We want the share of N replaced by C that brings the gap between filled and empty levels of YScAl4N6 (Cm) to 2.49 eV, allowing 0.10 eV either way. Calculations with LDA in Quantum ESPRESSO 7.5 settle this. Before these calculations, all structures were relaxed with PBE. The workflow supports runs at 0, 5.56, 8.33 and 16.67 % and at no other settings.

At 8.33 %, the first run gives 0.02 eV. We are below the target but do not yet know which way to go, so we also run at 5.56 %. That gives 0.22 eV.

The direction was right, the distance too short. A run further along at 0 % gives 2.49 eV. With that, the result is within the tolerance and the search is done.

Below is the full list of runs described so far, in the order in which they were made.

| share replaced (%) | gap between filled and empty levels (eV) |
|---|---|
| 8.33 | 0.02 |
| 5.56 | 0.22 |
| 0 | 2.49 |